Tuning the Debye temperature of SrO (rock salt) by share of O replaced by Se

At which share of O replaced by Se does the Debye temperature of SrO (rock salt) reach 269 K, within 9 K? I answer this question with calculations using PBEsol in VASP 6.6.1. Calculations are available only at the following settings: 0, 25, 50, 75 and 100 %.

A first calculation at 75 % yields 292 K.

As the value is too high and its dependence on the setting is not yet known, I made a second run at 100 %. It gives 267 K. The result falls within the tolerance, and two runs were enough to reach it.